Using SevenNet-l3i5 in SevenNet 0.13.0, I calculate the estimated Vickers hardness of 13 crystals of two elements one at a time until one reaches 1.7 GPa within 0.2 GPa. Earlier calculations provide the mean nearest-neighbour distance for all candidates, as follows.

```
candidate           mean nearest-neighbour distance (Å)
Si9C (I-4m2)                                      2.256
InAs (wurtzite)                                   2.674
Si5Sn3 (Pm)                                       2.469
GeSn (zinc blende)                                2.658
Si7Ge (Pmm2)                                      2.376
SiGe5 (P2/m)                                      2.444
Si11Ge (P3m1)                                     2.372
InSb (wurtzite)                                   2.874
SiSn (Pmma)                                       2.510
SiGe (Imm2)                                       2.409
AlAs (zinc blende)                                2.483
AlN (wurtzite)                                    1.901
GaAs (zinc blende)                                2.491
```

For crystals of two elements, earlier results link a larger mean nearest-neighbour distance to a lower value of estimated Vickers hardness in most cases. I pick candidates with this in mind. I start with SiGe5, which gives 4.8 GPa. The result is above the target. Next is GeSn, with a larger mean nearest-neighbour distance of 2.658 Å, which gives 2.3 GPa. A straight line through the last two results puts the target at a mean nearest-neighbour distance of about 2.709 Å. Of the candidates left, InAs comes nearest, with 2.674 Å, and it gives 3.2 GPa. With InAs the result went the wrong way, which shows that the mean nearest-neighbour distance is not the only factor. I carry on. Since the result is too high, we moved to a larger mean nearest-neighbour distance and calculated InSb (2.874 Å), obtaining 1.7 GPa. This is the crystal I was looking for, so the search ends here.